To find which of 14 crystals that contain gallium has a minimum direct gap of 3.188 eV, within 0.100 eV, we run optB88-vdW calculations in SIESTA on one candidate at a time. Before these calculations, the structures had been relaxed with a different method, PBEsol. The mean atomic mass of every candidate is already known:

| candidate | mean atomic mass (u) |
|---|---|
| GaIn2N3 (P-3m1) | 56.90 |
| Al3GaIn2P6 (P-4m2) | 47.18 |
| AlGaO3 (Cm) | 28.94 |
| Al3Ga3As4P2 (P3m1) | 54.31 |
| Sr6GaN5 (P6_3/mcm) | 55.46 |
| Sr6GaAs5 (P6_3/mcm) | 80.84 |
| Sr4AlGa3Si4H4 (P3m1) | 43.94 |
| Al3Ga2InN6 (P3m1) | 34.94 |
| Sc2Al3GaN6 (Cm) | 27.05 |
| Sc3GaN4 (Pmmm) | 32.58 |
| AlGaO3 (R-3) | 28.94 |
| AlGa2In2P5 (Imm2) | 55.09 |
| Al2GaN3 (P3m1) | 27.62 |
| AlGa2InO6 (Cm) | 37.72 |

We can use a trend from earlier results: in crystals that contain gallium, a higher mean atomic mass usually comes with a smaller minimum direct gap.

1. We start with GaIn2N3. Its minimum direct gap comes out as 0.705 eV.
2. This lies below the target. A crystal with a lower mean atomic mass comes next, namely Sc2Al3GaN6 (27.05 u), and the result is 3.158 eV.

So this is the crystal we wanted, found after two runs.